Which of 9 sheets that contain indium has an effective electron mass of 0.37 mₑ, within 0.01 mₑ? To answer this, the effective electron mass is calculated for one candidate at a time with GLLB-SC in GPAW 26.7.0. For the relaxation of the structures, which was done first, r2SCAN was used. Earlier calculations give the band gap of each candidate, as listed below.

| candidate | band gap (eV) |
|---|---|
| InF | 3.24 |
| In4TeSe2S | 2.31 |
| BaIn2Te4 | 1.34 |
| GaInSe2 | 2.58 |
| In2SeS | 2.88 |
| In2BrCl | 4.18 |
| In4Se3S | 2.75 |
| GaInS2 | 3.21 |
| In2TeSe | 2.08 |

Earlier results for sheets that contain indium show that those with a larger band gap mostly have a larger effective electron mass, and this guides the choice. As a starting point, In4Se3S is calculated, giving an effective electron mass of 0.23 mₑ. A larger band gap is needed after this low result, and In2BrCl, at 4.18 eV, is calculated next, giving 0.37 mₑ. Since its value falls within the tolerance, this crystal is the one sought.